The goal is a volume per atom of 17.93 Å³ for SnPbO2 (P4mm), within 0.03 Å³. We vary the biaxial strain in the (001) plane and calculate with r2SCAN+rVV10 in VASP 6.6.1. Calculations are available only at -4.5, -3, -1.5 and 0 %.

A first run at 0 % yields 18.36 Å³.

Because stretching a crystal usually gives it more volume, a result that is too high points to -3 %. That setting gives 17.93 Å³. It matches the target of 17.93 Å³ within the tolerance. No further runs are needed.